Calculations with rVV10 (Quantum ESPRESSO) were used to establish which share of O replaced by S brings the volume per atom of PbO (Pbcm) to 19.85 Å³, with a tolerance of 0.40 Å³. At 0, 25, 50, 75 and 100 %, and at no other setting, runs could be performed.

At 100 %, the initial value is 27.31 Å³. Here the opening run sat at a limit of the range and came out too high. The search therefore turns to the remaining side, where 50 % gives 25.01 Å³.

The last step went in the right direction but not far enough, so the next run is at 0 %, which gives 19.85 Å³. Since this is within the tolerance, no further runs are needed, and the search is complete after three runs.